Searching over biaxial strain in the (100) plane for a target minimum direct gap in Zn2CdHgS4 (Cm)

I looked for the biaxial strain in the (100) plane at which Zn2CdHgS4 (Cm) has a minimum direct gap of 0.841 eV, allowing 0.004 eV either way, and used PBE in Quantum ESPRESSO for every run. All structures come from an earlier relaxation with PBEsol, and I used them as they were. The available settings are -3, -2, -1 and 0 %. No runs are possible between or beyond these values.

The search began at 0 %, with a result of 0.887 eV. Starting from the extreme setting gave a result above the target, so there was only one direction left to go. I moved to -1 %, and the result was 0.870 eV. A straight line through the last two runs reaches the target at about -2.7 %. The nearest setting available is -3 %, and it gave 0.799 eV. Following a straight line through the last two runs leads to about -1.8 %. The nearest available setting, -2 %, gave 0.841 eV. Since this lies within the tolerance, no further runs were needed. The search took four runs in total.